### Finding the number of layers that gives CuI (P4/nmm) a chosen electron affinity

Task: find the number of layers at which CuI (P4/nmm) has an electron affinity of 2.85 eV, give or take 0.03 eV. Each run uses LDA in SIESTA. The calculations used structures already relaxed with a different method, r2SCAN+D3(BJ). Calculations can be run at 1, 2, 3 and 5 layers, and at no other setting.

We start at 1 layer. The result is 2.30 eV. The first setting was the outermost one available. Its value was too low. So the remaining choices all lie on one side. We try 3 layers next and obtain 2.75 eV.

Closer, but not there yet. Going further, to 5 layers, gives 2.86 eV. This is within the tolerance, so the search ends.

For reference, the runs are set out below in the order in which they were done.

| layers | electron affinity (eV) |
|---|---|
| 1 | 2.30 |
| 3 | 2.75 |
| 5 | 2.86 |